The problem is to find the biaxial strain in the (10-10) plane at which the minimum direct gap of ZnS (P6_3mc) reaches 1.76 eV, within 0.01 eV. Calculations with LDA in CP2K 2026.2 are used to answer it. The structures on which these results rest had been relaxed with PBEsol beforehand. The search is restricted to the settings at which runs can be performed, namely -1.6, -0.8, 0, +0.8 and +1.6 %.

The calculation at 0 %, our starting point, gives 1.95 eV. The result lies above the target. To learn in which direction to move, we make a second run at −1.6 % and obtain 1.98 eV.

The value has moved the wrong way, so the next setting, +0.8 %, lies on the other side. It gives 1.86 eV. We have moved the right way but have not yet gone far enough. A run at +1.6 % gives 1.76 eV. This lies within the tolerance of the target, and the search ends here after four runs.